**The maximum zone-centre phonon frequency without LO shift of ScInN2 (R-3m) as a function of biaxial strain in the (11-20) plane: work so far**

Using PET-OMat-S in UPET 0.3.1, we search for the biaxial strain in the (11-20) plane that brings the maximum zone-centre phonon frequency without LO shift of ScInN2 (R-3m) to 540.21 cm⁻¹, accepting any result within 0.80 cm⁻¹. Only the settings 0, +1, +2 and +3 % are available for runs.

At +2 %, the starting point, the result is 535.49 cm⁻¹. This is too low. A single run says nothing about which way the value moves, so we tried +1 % as well and got 540.26 cm⁻¹. This lies close enough to the target value of 540.21 cm⁻¹, so no further runs are needed. Interpolated between the calculated points, the value 540.21 cm⁻¹ is reached at roughly +1.01 %.